At which share of Th replaced by Y does the volume per atom of Th (fcc) come to 32.03 Å³, within 0.06 Å³? Runs with r2SCAN in VASP were made to find out. Only the settings 0, 25, 50, 75 and 100 % were available for the runs.

A first run at 50 % gave 32.49 Å³. Too high so far. One run alone could not show the direction, and a second was made at 25 %, with 32.40 Å³. The right way, but not far enough: a run at 0 %, further along, gave 32.01 Å³. That met the target of 32.03 Å³ within the tolerance, so the search stopped. By interpolation, 32.03 Å³ itself corresponded to about 1.3 %.